At which strain along [110] under uniaxial stress does the volume per atom of Sn (diamond) reach 34.512 Å³, within 0.020 Å³? You answer this with PBEsol calculations in Quantum ESPRESSO. You can run the calculation only at -3, -2, -1 and 0 %.

You start at 0 % and obtain 34.791 Å³. The current value is too high. From physics we know that stretching a crystal usually gives it more volume, so −2 % is the sensible next choice. It yields 34.525 Å³. That meets the target within the tolerance. The search ends here, after two runs.